Finding the pressure at which GaP (zinc blende) reaches a target bulk modulus

The task is to find the pressure at which GaP (zinc blende) has a bulk modulus of 87.0 GPa, to within 0.4 GPa. Calculations with PBEsol, performed in Quantum ESPRESSO, provide the answer. Runs are available at 0, 0.5, 1 and 2 GPa and at no other settings.

The run at 2 GPa serves as a starting point and gives 93.4 GPa. An initial value above the target, obtained at the limit of the range, left settings on only one side to try. Next was 0.5 GPa: 86.8 GPa. This agrees with the target of 87.0 GPa within the tolerance, which concludes the search after two runs. If one interpolates between the runs, the value 87.0 GPa itself corresponds to a setting of about 0.545 GPa.